This search looks for the pressure at which HfTi2TaSi8 (Pm) has a change in volume per atom of -4.811 %, within 0.200 %. Each run uses PBEsol in VASP. Runs are available only at 2, 4, 6 and 8 GPa.

The first setting is 6 GPa. It gives -3.760 %.

The result is too high. To learn the direction, a second run is made at 8 GPa. It gives -4.859 %.

No further runs are needed. The tolerance is met.